We want to find the strain along the line at right angles to a shortest lattice vector under uniaxial stress that brings the minimum direct gap of Bi3Sb3Te6Se2S (single layer) to 0.987 eV, with a tolerance of 0.010 eV, using PBE calculations in VASP. The setting cannot be varied freely here, because results can be obtained at 0, +1.5, +3 and +4.5 % and at no other values.

At 0 %, the starting point, the result is 1.159 eV. The value from the first run, made at an extreme setting, is too high. Because no setting lies further out on that side, the search must turn toward the others, and the next run, with +3 %, gives 0.990 eV. That is close enough to 0.987 eV to meet the tolerance, and the search is therefore finished.